For Bi4Te3Se2S (Pm) we are looking for the strain along [001] under uniaxial stress that gives a minimum direct gap of 0.603 eV, with a tolerance of 0.004 eV. The calculations use PBE+D3(BJ) in GPAW. The list of possible settings is short: -3, -2, -1 and 0 %. Nothing outside that list can be run.

The first run is at -2 %, and it gives 0.538 eV. The value is below the target, and one point doesn't show us the direction. A second run at 0 % gives 0.601 eV. We can stop here. The run at 0 % gives 0.601 eV, close enough to 0.603 eV, and the search took two runs.